Using EAM in LAMMPS 22 Jul 2025, we look for the share of Co replaced by Pt at which CoNiPd2 (R3m) reaches a lattice parameter a of 2.702 Å, allowing 0.002 Å either way. Only a fixed set of settings is available for runs, namely 0, 25, 50, 75 and 100 %.

Our first run is at 50 %, with a result of 2.690 Å. That falls short of the target. To see which way to go we need a second run, at 0 %, and it gives 2.666 Å.

From a straight line through the last two points, the target should be at roughly 75 %. At 75 %, the nearest setting, we get 2.701 Å. This is close enough to 2.702 Å: 75 % gives 2.701 Å. That makes three runs altogether.

The table below collects every run from this page, in the order they were made.

<table>
<tr><th>share replaced (%)</th><th>a (Å)</th></tr>
<tr><td>50</td><td>2.690</td></tr>
<tr><td>0</td><td>2.666</td></tr>
<tr><td>75</td><td>2.701</td></tr>
</table>